We search 11 crystals of space group Cmc2_1 for a band gap of 2.83 eV, within 0.10 eV. One candidate is calculated at a time, with GLLB-SC in GPAW. Before these calculations, all structures had been relaxed with PBE. Each candidate's mean atomic mass is already known. It is listed below.

```
candidate  mean atomic mass (u)
TaGaO4                     52.4
Rb2S3                      53.4
Si2N2O                     20.0
Cs2TeSe2                  110.3
Al2InP3                    43.6
Zn2CdO3                    48.5
Zn3Te2Se                   88.4
Zn2SnO3                    49.6
HfGeTe4                   126.9
Al2GaP3                    36.1
Al2InN3                    35.1
```

For crystals of space group Cmc2_1, earlier results link the two properties. Those with a higher mean atomic mass mostly have a smaller band gap. The next candidate is chosen on this basis.

First we calculate Cs2TeSe2. The band gap is 1.78 eV. This falls short. The next candidate, Rb2S3, has a lower mean atomic mass of 53.4 u. Its result is 2.87 eV. This crystal meets the target of 2.83 eV. The search ends here.